### Which biaxial strain in the (100) plane yields the wanted density for Sr2ZrSnO6 (I4/m)

Task: find the biaxial strain in the (100) plane at which the density of Sr2ZrSnO6 (I4/m) reaches 5.74 g/cm³, within 0.01 g/cm³. Calculations with MACE-MPA-0 in MACE answer this. The available settings are -2.4, -1.6, -0.8 and 0 %, and nothing in between can be run.

At 0 %, the first result is 5.69 g/cm³. So far the result is too low, and stretching a crystal usually lowers its density. That points to -0.8 %, which gives 5.75 g/cm³. Close enough to 5.74 g/cm³. The search stops after two runs. For exactly 5.74 g/cm³, interpolation between runs gives about -0.667 %.